Ionisation energy across sheets that contain tungsten

The aim is an ionisation energy of 6.061 eV, within 0.050 eV, among 8 sheets that contain tungsten. Each candidate gets its own rev-vdW-DF2 calculation in Quantum ESPRESSO. Known mean nearest-neighbour distances of the candidates, taken from earlier calculations:

| candidate | form | mean nearest-neighbour distance (Å) |
|---|---|---|
| WS3 | 2 layers | 2.22 |
| WTe2 | turned 180°, Te over W | 2.74 |
| WSe2 | parallel, Se over Se | 2.54 |
| WO2F2 | single layer | 1.82 |
| WS2 | 2 layers | 2.42 |
| WTeSe | 4 layers | 2.62 |
| WMoSe4 | single layer | 2.54 |
| WMoTe4 | single layer | 2.74 |

Previous data on sheets that contain tungsten link a larger mean nearest-neighbour distance to a lower ionisation energy in most cases, and that steers which candidate comes next. A first calculation on WTe2 returns 4.884 eV. Below target, so the next pick is WSe2, whose mean nearest-neighbour distance, 2.54 Å, is smaller. Result: 5.376 eV. The linear estimate from the last two results is a mean nearest-neighbour distance of about 2.26 Å. Of the crystals left, WS3, at 2.22 Å, is nearest, and it gives 5.949 eV. Too low. Next is WO2F2, which has a smaller mean nearest-neighbour distance (1.82 Å), giving 8.987 eV. Search closed without a result. The target was 6.061 eV, and from the completed runs and the search rule the mean nearest-neighbour distance needed falls between 1.82 Å and 2.22 Å. For the candidates still untried, every mean nearest-neighbour distance lies outside that range. WS3's result of 5.949 eV came closest.